Target: a density of 4.23 g/cm³ for SiO2 (rutile), tolerance 0.02 g/cm³. Variable: biaxial strain in the (001) plane. Calculations: PBE in VASP. Runs are available only at the following settings: -3, -1.5, 0, +1.5 and +3 %.

The search starts at 0 %, which gives 4.13 g/cm³. Stretching a crystal usually lowers its density. With the value too low, this points to -3 % as the next setting. Result: 4.32 g/cm³. By a linear estimate, the target lies at about -1.6 %. Running at the nearest available setting, -1.5 %, gives 4.23 g/cm³. This is within tolerance of the target, and the search ends.